This section looks for the biaxial strain in the (111) plane that gives Sn (diamond) a volume per atom of 35.5 Å³, allowing a tolerance of 0.1 Å³. The calculations were carried out with PBEsol in ABINIT 10.8.3. Because the available runs cover just -1.2, 0, +1.2 and +2.4 %, the question can only be answered to the resolution of these settings.

At −1.2 %, the first calculation gives 34.5 Å³.

It is known that stretching a crystal usually gives it more volume. As the result up to this point was too low, this pointed towards 0 %, which gave 35.0 Å³.

A linear estimate from the last two runs puts the target at roughly +1.2 %, so the next run was at +1.2 %, the closest setting available. It gives 35.5 Å³.

Since this is within the tolerance, the search stopped at this point, having taken three runs.